This protocol describes a search through 8 films that contain oxygen for an electron affinity of 3.77 eV, within 0.10 eV. The candidates are calculated one by one with VASP at the PBEsol level.

The following table gives, for each candidate, the band gap as found in earlier calculations.

```
candidate,crystal structure,film,band gap (eV)
SnO2(0001),P3_121,12.5 Å,1.511
NbGaO4(010),Cmmm,13.4 Å,1.889
LaSbO4(010),Pbcn,6.5 Å,2.739
AlGaHgO4(11-20),R3m,4.7 Å,1.834
LiNbO3(11-20),R-3,10.4 Å,3.709
SnPbOF2(100),Pmmn,11.9 Å,2.444
LuNbO4(001),P2/c,10.4 Å,3.357
LaLuO3(001),Pnma,5.8 Å,3.066
```

The choice is guided by earlier results for films that contain oxygen. In those, crystals with a larger band gap mostly show a smaller electron affinity. The first calculation, for NbGaO4(010), gives 5.35 eV. Too high. The next candidate should have a larger band gap, so we take LaLuO3(001), whose band gap is 3.066 eV. Result: 2.28 eV. The last two results, on a straight line, point to a band gap of roughly 2.495 eV. Among those left, SnPbOF2(100) is closest (2.444 eV). Result: 3.43 eV. Here the search is closed with a negative result. The wanted crystal, aimed at 3.77 eV, should have a band gap from 1.889 eV to 2.444 eV, judging by the guiding rule and the data at hand. No untried candidate has a band gap there. Of all three runs, the one closest to the goal gave 3.43 eV for SnPbOF2(100).